To find the share of S replaced by Se that brings the lattice parameter c of TaSN (P4/nmm) to 6.11 Å (within 0.01 Å), a series of PBEsol calculations was run in the unnamed plane-wave code. Runs are available only at 0, 25, 50, 75 and 100 %.

Starting at 50 % yields 6.17 Å. Too high. With only one point the direction is unclear, so 0 % was tried next, giving 6.04 Å. The next setting comes from a straight line through the last two runs, which hits the target at roughly 27 %. Nearest available is 25 %, with 6.10 Å. The result meets the target (6.11 Å) within tolerance. Search complete.